At what share of Se replaced by S does Zn4HgTe2Se3 (R3m) reach a mean nearest-neighbour distance of 2.474 Å, within 0.004 Å? I addressed this with a series of Stillinger-Weber calculations in LAMMPS 22 Jul 2025. Calculations can be carried out only at the following settings: 0, 33.3, 66.7, 83.3 and 100 %.

The initial calculation at 100 % resulted in 2.447 Å.

My first run, at an end of the range of settings, fell short of the target. With every remaining setting on one side of it, I continued with 83.3 % and obtained 2.461 Å.

A straight line through the last two runs reaches the target at about 68 %. The nearest available setting is 66.7 %, which gave 2.476 Å.

With this value inside the tolerance, I stopped the search after three runs in total.

The table below lists all the runs described above in the order in which I carried them out.

\begin{tabular}{lr}
\hline
share replaced (\%) & mean nearest-neighbour distance (Å) \\
\hline
100 & 2.447 \\
83.3 & 2.461 \\
66.7 & 2.476 \\
\hline
\end{tabular}